Strain along [111] under uniaxial stress needed for a target minimum direct gap in SiC (zinc blende)

The strain along [111] under uniaxial stress giving SiC (zinc blende) a minimum direct gap of 4.33 eV (within 0.02 eV) is sought. Each run uses vdW-DF-cx in SIESTA. Runs are available only at 0, +1.5, +3 and +4.5 %.

Initial setting 0 %, result 4.50 eV. Result of the first run is above the target. That run already sat at the limit of the range, so the search can only move one way. +3 % gives 4.26 eV. A line through the last two results gives about +2.1 %. Nearest setting is +1.5 %, result 4.38 eV. Neither +1.5 % nor +3 % gives a value within tolerance, although the target of 4.33 eV lies between the two results and no setting exists between them. +1.5 % is nearer, at 4.38 eV. Interpolated setting for the target: about +2.1 %.

Table of runs, in the sequence in which they were carried out:

```
strain (%)  minimum direct gap (eV)
0                              4.50
3                              4.26
1.5                            4.38
```